The aim is to find the number of layers that brings the band gap of SnO (P4/nmm) to 3.4 eV, within 0.2 eV. We answer this with r2SCAN+rVV10 in the unnamed code. The available settings are limited to 1, 2, 3 and 5 layers.

The first run, at 5 layers, gives 0.2 eV. The result at the extreme setting lies below the target, which leaves settings on a single side. Of these, 2 layers is the next to run, and it returns 1.2 eV.

We extend the step to 1 layer, since the last change is in the right direction but insufficient. The result is 3.4 eV. The search therefore ends after three runs, since the result falls within the tolerance.